Target ionisation energy within films with (100) faces

We want a crystal with an ionisation energy of 5.822 eV, within 0.200 eV, from a list of 10 films with (100) faces. Method: r2SCAN+rVV10, program: unnamed code, one candidate per run.

Each candidate's band gap is known from previous calculations and listed below.

```
candidate	crystal structure	film	band gap (eV)
Zn4TeSe2S(100)	I-42m	14.2 Å	1.0
AlCu2BS4(100)	I-4	10.1 Å	1.0
WO3(100)	P4/ncc	10.5 Å	1.8
Cu2GeTeS2(100)	Imm2	7.8 Å	0.5
KLaTiO4(100)	P4/nmm	5.7 Å	2.8
TiGeO4(100)	Cmmm	6.4 Å	3.2
Ca4P2O(100)	I4/mmm	11.3 Å	0.3
Na3LiAgBr2Cl3(100)	Imm2	7.9 Å	2.9
Ca2PtO4(100)	Pbam	5.7 Å	0.5
ThHfSi2O8(100)	I-4m2	10.3 Å	4.7
```

Earlier work on films with (100) faces suggests a rule of thumb: where the band gap is larger, the ionisation energy is mostly higher too. We follow it here.

Starting with WO3(100): 8.963 eV. The last result is above the target, so the search moves to a smaller band gap. Ca4P2O(100), with 0.3 eV, gives 3.000 eV. Too low, so we chose AlCu2BS4(100), with a larger band gap of 1.0 eV. It gives 5.793 eV. This one fits 5.822 eV within the tolerance, so the search ends here after three runs.